# Search for a target band gap among crystals that contain indium

We looked for a band gap of 5.45 eV, within 0.20 eV, among 11 crystals that contain indium. One candidate at a time was calculated with DD-RSH-CAM in VASP 6.6.1. The geometries come from an earlier relaxation with r2SCAN. The mean atomic mass of each candidate is already known and is listed below.

```
candidate  structure  mean atomic mass (u)
GaIn3P4        P-43m                 67.26
Ga3InP4        P-43m                 55.99
Al3InSb4       I-42m                 85.35
In2O3           C2/m                 55.53
AlInO3           R3c                 37.96
InP         P4_2/mnm                 72.90
Nb2GaInO8         P2                 41.53
Al2GaInP4       Amm2                 45.30
In2TeS2       I4_1md                 84.27
NbInO4          P2/c                 45.29
LaInSe3         Pnma                 98.13
```

In earlier results for crystals that contain indium, crystals whose mean atomic mass is higher mostly have a smaller band gap. We rely on this trend when selecting candidates.

1. The first candidate was LaInSe3, with a band gap of 1.81 eV.
2. To raise the result, the next candidate needed a lower mean atomic mass. In2O3, with 55.53 u, gave 3.60 eV.
3. With the result below the target, we turned to AlInO3, whose mean atomic mass of 37.96 u is lower. It yielded 5.33 eV.

It is therefore the crystal that was looked for. The search required three runs.